We look among 12 crystals that contain indium for one whose minimum direct gap equals 1.634 eV to within 0.060 eV. Each candidate in turn receives an LDA calculation in SIESTA. For each candidate, the volume per atom is already known from previous calculations. The table collects these values.

| candidate | volume per atom (Å³) |
|---|---|
| Sc3InN4 (R-3m) | 11.30 |
| Ga3In2P5 (R3m) | 21.95 |
| AlInAsP (Pmm2) | 23.66 |
| AlIn2AsP2 (Cm) | 24.12 |
| YIn3O6 (R3) | 12.96 |
| Al3InB2N6 (Cm) | 11.40 |
| ScInO3 (P6_3/mmc) | 12.43 |
| LiInNCl (R3m) | 14.80 |
| In4SeS3 (Pm) | 22.93 |
| AlInO3 (R3m) | 10.68 |
| In2S3 (R-3c) | 21.72 |
| ScInN2 (P3m1) | 14.51 |

The choice of the next candidate follows a trend seen in earlier results for crystals that contain indium: a larger volume per atom mostly comes with a smaller minimum direct gap.

We begin with AlIn2AsP2, which gives 1.000 eV. Too low a value calls for a smaller volume per atom. With 21.72 Å³, In2S3 fits, and its calculation yields 0.603 eV. Contrary to the rule of thumb, In2S3 takes us further from the target. The volume per atom alone does not decide the outcome, and the search goes on. We are below the target and move to ScInO3, whose volume per atom of 12.43 Å³ is smaller. This gives 2.411 eV. The value lies above the target. We therefore choose ScInN2, with a larger volume per atom of 14.51 Å³, and obtain 1.675 eV. This crystal matches the target 1.634 eV and ends the search after four runs.